The aim is to find the biaxial strain in the (001) plane that brings the density of CdSnO3 (C2/m) to 6.735 g/cm³ within 0.008 g/cm³, using PBEsol calculations performed in VASP 6.6.1. The available runs are restricted to the settings -3.6, -2.4, -1.2 and 0 %.

At −3.6 %, the first run yields 6.792 g/cm³. As the current value is too high and stretching a crystal usually lowers its density, the search moves to −2.4 %. The result there is 6.732 g/cm³.

This lies within the tolerance, and the search is complete after two runs. An interpolation between the runs gives about −2.46 % for exactly 6.735 g/cm³.